## Finding the pressure at which Mg2Ge (antifluorite) reaches a target mean nearest-neighbour distance

Goal: find the pressure that gives Mg2Ge (antifluorite) a mean nearest-neighbour distance of 2.7187 Å, to within 0.0020 Å. Method: PET-OMAD-S in UPET. The available settings are 0, 1, 2 and 3 GPa. No other values can be run.

We start at 3 GPa. The result is 2.7042 Å. The current result is too low. We know that pressure usually brings the atoms closer together. So we move to 2 GPa. The result there is 2.7199 Å. Close enough. The search stops after two runs. Interpolated between runs: 2.7187 Å at about 2.08 GPa.